Selecting from crystals of space group Fmm2 that contain iridium by their formation energies

Which of 8 crystals of space group Fmm2 that contain iridium has a formation energy of −0.2654 eV/atom, within 0.0200 eV/atom? To answer this, PBEsol calculations are run in VASP 6.6.1 on one candidate after another.

The following table collects the mean nearest-neighbour distance of every candidate, taken from earlier calculations.

```
candidate    mean nearest-neighbour distance (Å)
Co5Ir3Mo8                                 2.6073
Ni3IrRu4                                  2.5558
PtIr7                                     2.7031
Al3Cu2Ir                                  2.4169
Fe3Ni4Ir2                                 2.4743
Co3Ir5Mo8                                 2.6437
Co5Ir3                                    2.5184
La3Fe4Ir4B6                               2.2215
```

Earlier results suggest a useful rule for crystals of space group Fmm2 that contain iridium: where the mean nearest-neighbour distance is larger, the formation energy is mostly higher as well. The search followed this rule in choosing candidates. Starting with Fe3Ni4Ir2, the calculated formation energy is 0.0011 eV/atom. As this is above the target, the next candidate is La3Fe4Ir4B6, whose mean nearest-neighbour distance of 2.2215 Å is smaller. Its calculation yields −0.5383 eV/atom. As this is below the target, the next candidate is Al3Cu2Ir, whose mean nearest-neighbour distance of 2.4169 Å is larger. Its calculation yields −0.2706 eV/atom. This crystal therefore meets the target of −0.2654 eV/atom, and no further candidates need to be examined.